## Finding the strain along [001] under uniaxial stress that gives VGa3 (Pm-3n) a chosen transverse strain

The question is this. At which strain along [001] under uniaxial stress does the transverse strain of VGa3 (Pm-3n) reach 0.30 %, within 0.03 %? We answer it with calculations using PBEsol in GPAW. Only a fixed set of settings can be run: -1.6, -0.8, +0.8 and +1.6 %.

The search begins at +1.6 %, and this run gives -0.27 %. Here the result is too low. Since a crystal that is stretched in one direction usually shrinks across it, we can tell where to look rather than guess. The next run uses -0.8 %, and it yields 0.14 %. Following the straight line through the last two runs leads to about -1.74 %. So the next run is at -1.6 %, which yields 0.29 %. This is within the tolerance of the target, so the search ends after three runs.